At which pressure does the melting point of SrSe (rock salt) reach 3326 K, within 40 K? Calculations with r2SCAN in VASP answer the question. Melting was simulated with a machine-learned potential, and the result corrected to r2SCAN. Calculations are available only at 0, 2, 4 and 8 GPa.

The first run, at 0 GPa, gives 2473 K.
At the first setting, which lies at the edge of the range, the value was too low. The search continues on the only side left, with 4 GPa, and the result is 3152 K.
The direction was right, but the step was too short. A run at 8 GPa, further along, gives 3343 K.
Since the value is now within the tolerance, no further runs are needed. The search took three runs in all.
An interpolation between runs places exactly 3326 K at about 7.64 GPa.